For LaCuO2 (R-3m), the biaxial strain in the (10-10) plane giving a volume per atom of 17.9 Å³ within 0.1 Å³ is located with PET-OMat-S calculations in UPET 0.3.1. Computations were restricted to -1.6, -0.8, 0, +0.8 and +1.6 %.

At 0 %, the first run yields 18.3 Å³. The result is too high. It is known that stretching a crystal usually gives it more volume, which points to −0.8 %. The run at −0.8 % gives 18.1 Å³. A straight line through the last two runs reaches the target at about −1.60 %. The nearest available setting, −1.6 %, gives 17.9 Å³. At −1.6 %, the result of 17.9 Å³ meets the target. The search took three runs.